**Screening of crystals of three elements for a target band gap**

From a set of 12 crystals of three elements, a crystal with a band gap of 0.407 eV, within 0.090 eV, is to be found by successive BLYP calculations with SIESTA 5.4.2. The geometries used here were obtained from an earlier relaxation with r2SCAN.

The mean atomic mass of each candidate, known beforehand, is listed below.

| candidate | structure | mean atomic mass (u) |
|---|---|---|
| NaYS2 | R-3m | 44.0 |
| GaAgRe2 | P4/mmm | 137.5 |
| CaMoO4 | I4_1/a | 33.3 |
| Ba2Bi2O5 | P2_1/c | 85.8 |
| HfWO4 | Pc | 71.1 |
| GaInO3 | R-3 | 46.5 |
| ZnMoO4 | I4_1/a | 37.6 |
| In2SbN | R3m | 91.4 |
| CoNi3Si4 | Pmc2_1 | 43.4 |
| Ta4NbMo | C2/m | 152.1 |
| Si18GeSn | Cm | 34.8 |
| Cu3AgBr4 | Pm-3m | 77.3 |

For crystals of three elements, it is known from earlier results that the band gap is mostly smaller where the mean atomic mass is higher. This relation is applied when candidates are chosen.

The search begins with GaAgRe2, for which a band gap of 0.000 eV is calculated.

As the result is too low, In2SbN is calculated next, its mean atomic mass of 91.4 u being lower. It yields 0.000 eV.

Since this result is too low, a crystal with a lower mean atomic mass is selected next: Cu3AgBr4, with 77.3 u, which gives 0.444 eV.

The target of 0.407 eV is thus met by this crystal, and no further candidates were examined.